**Finding the biaxial strain in the (001) plane at which Al2Mo (P4/mmm) has a desired maximum zone-centre phonon frequency without LO shift**

To establish the biaxial strain in the (001) plane at which the maximum zone-centre phonon frequency without LO shift of Al2Mo (P4/mmm) equaled 388.9 cm⁻¹ to within 2.0 cm⁻¹, a series of r2SCAN calculations was run in the unnamed code. Only the settings -1.5, -0.75, 0, +0.75 and +1.5 % were available for the calculations.

The first run, at +1.5 %, gave 359.7 cm⁻¹. Since the opening run at an outermost setting fell short of the target, the search continued on the one remaining side, with +0.75 %, which yielded 370.0 cm⁻¹. A linear estimate based on the last two runs gave about -0.63 %, and the next calculation was made at the nearest setting, -0.75 %. It gave 389.9 cm⁻¹. The target of 388.9 cm⁻¹ was thus met within the tolerance, and no further runs were made.